The aim is to find, among 13 crystals that contain hydrogen, one with a density of 7.6 g/cm³ within 0.2 g/cm³. Candidates are calculated one after the other with PBE in VASP 6.6.1. The table below gives the known mean atomic mass of every candidate.

```
candidate    structure  mean atomic mass (u)
FeHSe2            Pnnm                    54
NaLiH4Cl2O2       Cmcm                    14
VMoH                Cm                    49
LaH3             Fm-3m                    35
Rb5H4Cl         I4/mmm                    47
V2H               C2/m                    34
Li2PH2Cl            Pm                    14
ZrTiH2            Pmmm                    35
IrH3              R-3c                    49
CdHClO          P6_3mc                    41
Ba2H3Se6N        P-62m                    64
TaHO2           P4/mmm                    53
LiScCoH5        P4/nmm                    14
```

Since earlier results for crystals that contain hydrogen mostly pair a higher mean atomic mass with a higher density, the candidates are chosen accordingly.

For the first candidate, NaLiH4Cl2O2, the density comes out as 1.7 g/cm³. Being below the target, this calls for a higher mean atomic mass. VMoH, at 49 u, gives 7.7 g/cm³. This crystal satisfies the tolerance and is the one looked for, and the search concludes after two runs.